## Formation energy as a selection criterion for crystals of space group P4/mmm

Which of 10 crystals of space group P4/mmm has a formation energy of −1.3235 eV/atom, within 0.0700 eV/atom? The formation energy is calculated for one candidate at a time with r2SCAN in the unnamed code.

Values of the volume per atom from earlier calculations are given for each candidate in the table below.

```
candidate   volume per atom (Å³)
SrLiO2                    13.222
HfNbCN                    11.462
Al7In                     17.156
InP2BrO4                  13.086
La2MgCdAg4                23.505
TiTaCN                    10.346
VWSi4                     12.987
Hf3TiO8                   10.413
Ru2SiGe                   13.002
ZnCdO2                    11.568
```

In earlier results for crystals of space group P4/mmm, those with a larger volume per atom have mostly shown a higher formation energy. The search makes use of this.

The first calculation, for InP2BrO4, yields −1.0070 eV/atom. The value lies above the target, so ZnCdO2, whose volume per atom of 11.568 Å³ is smaller, is calculated next, giving −1.2758 eV/atom. This crystal meets the target within the tolerance and is the one sought, found after two runs.